### Which strain along [001] under uniaxial stress gives Y2Si2O7 (C2/m) the wanted volume per atom?

For Y2Si2O7 (C2/m), the task is to find the strain along [001] under uniaxial stress at which the volume per atom comes to 13.43 Å³, give or take 0.01 Å³. The runs were done with MACE-MPA-0 in MACE. Keep in mind that we can only run the calculations at -0.8, 0, +0.8 and +1.6 %, so the answer has to be one of those settings.

I started at 0 %, which gives 13.45 Å³. The current result is too high, and stretching a crystal usually gives it more volume. Putting those two together, the next setting to try was −0.8 %. It gave 13.42 Å³. That is close enough to 13.43 Å³, so no further runs were needed. Exactly 13.43 Å³ would lie at about −0.533 %, judging by interpolation between the runs.